Task: find which of 16 crystals that contain phosphorus has a volume per atom of 29.4 Å³, within 0.4 Å³. The volume per atom is calculated for one candidate at a time with PBEsol in VASP 6.6.1. Candidates and their known mean atomic mass:

```
candidate,structure,mean atomic mass (u)
KIn3P2Te2,P-4m2,87.6
TlCuSn2P4,I-4,78.7
AlGa2InP4,C2,50.6
CrP2,C2/m,38.0
ScAl3Ga4P8,Fmm2,40.8
Al2InP3,I-4m2,43.6
AlPS4,I-4,31.0
Al5As2P3,I-4m2,37.8
Al2GaInAs2P2,Cm,56.3
La2SbP,P4/mmm,107.6
GaInBiP,P3m1,106.1
Al8Sb6AsP,Amm2,65.8
GaInSbP,Pmn2_1,84.3
AlIn4Sb4P,P4mm,100.4
AlIn4Sb3P2,R3m,91.3
MgHg2AsP,P3m1,106.3
```

Among crystals that contain phosphorus, earlier results show that a higher mean atomic mass mostly goes with a larger volume per atom. This guides the choice of candidates.

1. Al2GaInAs2P2 comes first and gives 22.7 Å³.
2. Since the value is too low, the next candidate is AlIn4Sb3P2, whose mean atomic mass is higher (91.3 u). Result: 29.7 Å³.

This crystal is the match, found after two runs.